Which biaxial strain in the (001) plane gives K2SnBr6 (P4/mnc) the wanted minimum direct gap

To find the biaxial strain in the (001) plane that gives K2SnBr6 (P4/mnc) a minimum direct gap of 1.292 eV within 0.020 eV, I ran PBE+D3 calculations in CP2K 2026.2. Settings other than -2.4, -1.2, 0, +1.2 and +2.4 % cannot be run.

Run one, at 0 %: 1.136 eV. This is below the target, and the direction is not yet known. A second run at -2.4 % gives 1.281 eV. This lies within the tolerance of the target, which ends the search.